Among 10 crystals of three elements, one with a density of 8.1 g/cm³ within 0.2 g/cm³ is the goal. We compute the density candidate by candidate with PBEsol in VASP. For every candidate, the mean atomic mass is available beforehand and appears in the table below.

| candidate | structure | mean atomic mass (u) |
|---|---|---|
| VGe2Sn | P-4m2 | 78.7 |
| Hg2SeS | P4/nmm | 128.1 |
| Y2Al5N7 | R-3m | 29.3 |
| KLaSe2 | R-3m | 84.0 |
| YMgIr | Imma | 101.8 |
| Zn8TeSe7 | R3m | 75.2 |
| SmB3O6 | C2/c | 27.9 |
| TaNbCo4 | P-6m2 | 84.9 |
| HfTi2C3 | P-3m1 | 51.7 |
| Ba3CaSi8 | Cmmm | 56.4 |

Among crystals of three elements, a higher mean atomic mass mostly goes with a higher density, as earlier results show. The search uses this to pick candidates. The search starts with TaNbCo4, whose density comes out at 11.6 g/cm³. That is too high, so the next candidate has a lower mean atomic mass: HfTi2C3, at 51.7 u. It gives 8.0 g/cm³. This meets the target of 8.1 g/cm³, so this crystal is the one sought.